Search for HfTiW2O8 (Pmmm): at what biaxial strain in the (010) plane is the density equal to 8.909 g/cm³, within 0.020 g/cm³? Each run is a PBE calculation in VASP 6.6.1. Runs are available only at -2.4, -1.6, -0.8 and 0 %.

Run 1 at 0 % gives 8.558 g/cm³.

Current value: too low. It is known that stretching a crystal usually lowers its density. That points to −1.6 %, which gives 8.780 g/cm³.

A linear estimate from the last two runs puts the target at about −2.53 %. The next run is at −2.4 %, the nearest setting. Result: 8.895 g/cm³.

That is close enough to 8.909 g/cm³. Search done after three runs.